Progress report: searching crystals of space group P6_3/mmc for a given volume per atom

My aim is a crystal among 12 crystals of space group P6_3/mmc with a volume per atom of 35.3 Å³, give or take 1.0 Å³. I run r2SCAN calculations in the unnamed plane-wave code for one candidate after another.

The candidates are listed below with their known values of mean atomic mass.

| candidate | mean atomic mass (u) |
|---|---|
| NiO2 | 30.23 |
| Ir3Mo | 168.15 |
| PbO | 111.60 |
| Zn2W | 104.87 |
| B2P | 17.53 |
| Ti3AlC2 | 32.43 |
| PbTe | 167.40 |
| Cr | 52.00 |
| SnSe | 98.84 |
| Ca | 40.08 |
| Rh | 102.91 |
| PbS | 119.63 |

Earlier results for crystals of space group P6_3/mmc show that those with a higher mean atomic mass mostly have a larger volume per atom, and I used this to guide my choice.

I started with Cr. Its volume per atom comes out as 11.8 Å³.

Since the result is too low, I moved to PbTe, whose mean atomic mass is higher at 167.40 u. The result is 43.0 Å³.

Above target, so the next candidate is PbS, with a lower mean atomic mass of 119.63 u. It gives 32.4 Å³.

The search ends here without a match. Going by my results and the rule that guided the search, the wanted crystal should have a mean atomic mass from 119.63 u to 167.40 u. None of the untried candidates lies in that interval. The nearest I came was 32.4 Å³, for PbS.